Among 11 crystals that contain zinc, one with a band gap of 1.508 eV, within 0.100 eV, was sought. Candidates were calculated one after another with BLYP, using SIESTA. Structural relaxation had been done beforehand with PBEsol.

The following table gives the known mean atomic mass of each candidate.

```
candidate	structure	mean atomic mass (u)
Zn3SeS2	P3m1	56.54
NaZn13	Fm-3c	62.35
MgZnAl4O8	F-43m	23.26
Zn3Cd5S8	Cm	63.42
LiZn13	Fm-3c	61.21
Hf4ZnAu	C2/m	162.72
V2ZnAl5	Cmmm	37.77
Zn5Cd3S8	Cm	57.54
MgZn3O4	P3m1	35.56
ScZnGaO4	R3m	34.87
Zn3CuO4	P3m1	40.46
```

The choice of candidates followed earlier results for crystals that contain zinc, in which a higher mean atomic mass mostly came with a smaller band gap.

For the first candidate, NaZn13, the result was 0.000 eV.

Too low. The search moved to a lower mean atomic mass and chose ScZnGaO4, at 34.87 u, which gave 2.614 eV.

The straight line through the last two points reached the target at a mean atomic mass near 46.50 u. The next candidate was therefore Zn3CuO4, whose mean atomic mass is 40.46 u. It gave 0.000 eV.

A candidate with a lower mean atomic mass was needed because the result was too low. MgZn3O4, with 35.56 u, gave 1.497 eV.

The search ended here, since this was the crystal that had been sought.